This entry documents a search for the shear strain between [11-20] and [1-100] at which SnS2 (CdI2 type) attains a mean nearest-neighbour distance of 2.546 Å (tolerance 0.002 Å), using PET-MAD-S 1.6+D3(BJ) in UPET. The search is restricted to the computed settings, namely 0, +1.5, +3 and +4.5 %.

The search begins at 0 %, where the result is 2.570 Å. The search began at the end of the range of settings. That result exceeded the target, which leaves settings in only one direction. Accordingly, +1.5 % followed, with a result of 2.559 Å. A straight line through the last two runs reaches the target at about +3.3 %. The nearest available setting is +3 %, which gives 2.547 Å. The search therefore ends, having required three runs in total.